Here we search for the biaxial strain in the (0001) plane that gives MoTe2 (P6_3/mmc) a volume per atom of 25.99 Å³, within 0.06 Å³, using optB88-vdW in SIESTA 5.4.2. The choice is limited to -1.5, -0.75, 0, +0.75 and +1.5 %, the only settings at which runs can be made.

The first run, at 0 %, gives 26.54 Å³. Because stretching a crystal usually gives it more volume, a value that is too high points to −0.75 %. That run gives 26.26 Å³. A linear estimate from the last two runs points to about −1.47 %, so we run at −1.5 %, the closest setting, and get 25.97 Å³. That is close enough to the target of 25.99 Å³, and we are done after three runs.